## Tuning the density of FeNiB (Fmmm) by share of Fe replaced by Co

The density of FeNiB (Fmmm) is to reach 8.47 g/cm³, within 0.02 g/cm³, by a suitable choice of share of Fe replaced by Co. Calculations with PBEsol in VASP find it. Runs are possible only at 0, 25, 50, 75 and 100 %.

At 75 %, the first run gives 8.35 g/cm³. One run below the target fixes no direction, so a second is made at 100 %, giving 8.48 g/cm³. This lies within the tolerance, so the search ends after two runs.